**A target minimum direct gap among crystals that contain sulfur**

The task is to pick, from 11 crystals that contain sulfur, one with a minimum direct gap of 0.742 eV, allowing 0.040 eV either way. The minimum direct gap of each candidate is calculated with rev-vdW-DF2 in Quantum ESPRESSO, one at a time.

For each candidate, the formation energy is known from previous calculations. These values are collected here.

```
candidate     structure  formation energy (eV/atom)
ZrSn2Se3S3           Cm                       -0.75
Mo2TeS3            P3m1                       -0.79
ZrSn4Se2S8         P3m1                       -0.70
Mo2Se3S            P3m1                       -0.77
Sn2Pb2Se3S           Pm                       -0.54
GeSb2S4             R3m                       -0.32
AlSiS              R-3m                       -0.67
Ge2Sn2TeSe2S         Pm                       -0.31
Pb4SeS3            Imm2                       -0.60
WMoSe2S2             Pm                       -0.81
Mo4Te2SeS5           Cm                       -0.76
```

To choose among the candidates, we relied on a trend seen in earlier results for crystals that contain sulfur: a higher formation energy mostly goes with a smaller minimum direct gap.

1. First we calculate ZrSn2Se3S3, which gives 0.523 eV.
2. This is too low, so we next take a crystal with a lower formation energy: Mo2TeS3, whose formation energy is -0.79 eV/atom. It gives 0.885 eV.
3. A linear estimate from the last two results points to a formation energy of roughly -0.77 eV/atom. Among the crystals not yet calculated, Mo2Se3S is nearest at -0.77 eV/atom, and we obtain 1.147 eV.
4. The result for Mo2Se3S does not fit the rule of thumb, since it lies further from the target than before. More than the formation energy must play a part, so we keep searching. We need to bring the value down, so the next crystal should have a higher formation energy. We pick Mo4Te2SeS5 (-0.76 eV/atom) and get 0.726 eV.

We can stop here, since Mo4Te2SeS5, at 0.726 eV, is close enough to 0.742 eV. The search took four runs.